r2SCAN calculations with VASP locate the strain along [1-100] under uniaxial stress giving Ta2Al3C4 (P6_3/mmc) a density of 8.052 g/cm³ (tolerance 0.006 g/cm³). The accessible settings are restricted to -1, 0, +1 and +2 %.

A first calculation at +1 % yields 8.091 g/cm³. The current value is too high, and stretching a crystal usually lowers its density. The search therefore moves to +2 %, with 8.052 g/cm³. With this result within tolerance, the search for 8.052 g/cm³ ends.